## Tuning the volume per atom of Ca (fcc) by adjusting the biaxial strain in the (111) plane

We set out to find which biaxial strain in the (111) plane gives Ca (fcc) a volume per atom of 41.40 Å³, within 0.10 Å³, by calculating with PET-OMat-S in UPET 0.3.1. The calculations can only be run at a fixed set of settings, however: -1, 0, +1 and +2 %.

The first run, at +1 %, gives 42.71 Å³. So far the value is too high. Since stretching a crystal usually gives it more volume, the next setting to try is 0 %, which gives 42.05 Å³. If the last two results are joined by a straight line, the target lies at about −1.0 %. The nearest setting available, −1 %, gives 41.40 Å³. Close enough to the target of 41.40 Å³, that result ends the search.